## Minimum direct gap of crystals that contain lead: search for a set value

We seek, among 10 crystals that contain lead, one whose minimum direct gap is 2.5 eV within 0.1 eV, calculating the minimum direct gap of one candidate at a time with LDA in GPAW. Structural relaxation was done separately, with r2SCAN. The table gives the known mean atomic mass of each candidate.

| candidate | mean atomic mass (u) |
|---|---|
| Ge2PbTe3 (Immm) | 122.54 |
| Ge3PbO8 (C2/m) | 46.09 |
| Pb2SeS (P4/nmm) | 131.36 |
| Pb2SeS (C2/m) | 131.36 |
| PbCl2 (Pnma) | 92.70 |
| PbTeO3 (P2_1/m) | 76.56 |
| CsPbBr3 (cubic perovskite) | 115.96 |
| MoPb2O5 (C2/m) | 73.79 |
| CsPbBr3 (Pnma) | 115.96 |
| Pb4Te3Se (P4/mmm) | 161.32 |

Trend for crystals that contain lead from earlier results: higher mean atomic mass, mostly smaller minimum direct gap. The candidates are chosen accordingly.

Run 1, Pb2SeS (C2/m): 0.3 eV. Below the target, so the choice moves to a lower mean atomic mass. MoPb2O5 (73.79 u) gives 2.8 eV. A straight line through the last two results puts the target at a mean atomic mass of about 80.70 u. Nearest among those left: PbTeO3 (76.56 u), which gives 2.4 eV. The result matches the target 2.5 eV, so this is the crystal looked for. The search stops after three runs.